Among 10 crystals that contain gallium, we want one with an effective electron mass of 0.45 mₑ, give or take 0.01 mₑ. The calculations use r2SCAN+rVV10 in the unnamed plane-wave code and treat one candidate per run.

Earlier calculations give the band gap of each candidate, listed in the table below.

```
candidate           band gap (eV)
Al3GaInAs5 (R3m)             0.96
Y3GaInN5 (R3m)               1.65
AlGa2In2P5 (I-4m2)           1.56
GaIn3Se3S (P3m1)             0.90
GaInSe2 (P6_3mc)             0.92
LaYGa2O6 (I-42m)             4.11
AlGa3PN3 (Cm)                0.40
Al3GaInSb5 (R3m)             0.49
YSc4GaN6 (Cmmm)              0.58
Al3GaInP5 (R3m)              1.39
```

For crystals that contain gallium, earlier results suggest that the effective electron mass is mostly larger when the band gap is larger. The choice of candidates follows this trend.

The first candidate is GaIn3Se3S, and its effective electron mass comes out as 0.13 mₑ. The result is below the target. We move to a crystal with a larger band gap, Y3GaInN5 at 1.65 eV, and obtain 0.46 mₑ. This crystal therefore meets the target of 0.45 mₑ, and the search is complete after two runs.